Finding the biaxial strain in the (0001) plane that gives NbMnFe4 (P-6m2) a set net spin moment per atom

Question: at which biaxial strain in the (0001) plane does the net spin moment per atom of NbMnFe4 (P-6m2) reach 1.753 μB, within 0.007 μB? Answered with PBE calculations in VASP 6.6.1. Only the settings 0, +1, +2 and +3 % are open for runs.

Run 1 at 0 % yields 1.657 μB. First run at an extreme setting: the value is too low. All remaining settings lie on one side of it. Next is +2 %, with a result of 1.738 μB. Still short of the target. Going further, to +3 %, gives 1.772 μB. Neither +2 % nor +3 % gives a result within the tolerance, although the target of 1.753 μB lies between them and no setting lies between the two. The nearer result comes from +2 %: 1.738 μB. Interpolating linearly gives roughly +2.4 % for the setting that would hit the target.